Among 12 crystals of space group R-3c, find one with a band gap on the k-point mesh of 0.68 eV (tolerance 0.10 eV). Calculations: PBE+U in VASP, one candidate per run. Gaps under 0.1 eV are given as zero. Earlier calculations give the formation energy of each candidate:

```
candidate,formation energy (eV/atom)
Ca3CoBiO6,-2.44
CrBO3,-2.62
Mg3FeIrO6,-1.95
Sr3CrAlO6,-3.00
CaNi2B2O7,-2.14
CoAuF3,-1.53
Sr3InFeO6,-2.58
NiCuF3,-1.80
Mn2Pb3O6,-1.60
Sr3VCuO6,-2.61
MnCO3,-2.01
Ca3Co2O6,-2.42
```

Going by past results for crystals of space group R-3c, those with a higher formation energy mostly show a smaller band gap on the k-point mesh, and the candidate is chosen accordingly.

1. I started with MnCO3. Its band gap on the k-point mesh comes out as 4.02 eV.
2. Since the value is too high, the next candidate is CoAuF3, whose formation energy is higher (-1.53 eV/atom). Result: 0.35 eV.
3. A straight line through the last two results puts the target at a formation energy of about -1.57 eV/atom. Closest among those left is Mn2Pb3O6 (-1.60 eV/atom), which gives 0.62 eV.

So this one matches 0.68 eV, and the search ends here.